For CO2 (Pbcn), we seek the pressure at which the minimum direct gap comes to 7.041 eV within 0.010 eV, using r2SCAN-L calculations in VASP 6.6.1. Geometries come from a separate, earlier relaxation with HSE06+D3. Calculations are available only at 0, 1.5, 3 and 4.5 GPa, so the answer must be chosen from these settings.

At 0 GPa, the starting point, the result is 6.843 eV. The value from the first run, made at a limiting setting, falls below the target. The search therefore continues on the only side left, where 3 GPa gives 6.974 eV. A straight line through the last two runs reaches the target near 4.5 GPa. The nearest available setting, 4.5 GPa, gives 7.035 eV. The target of 7.041 eV is thereby reached within the tolerance, after three runs in total.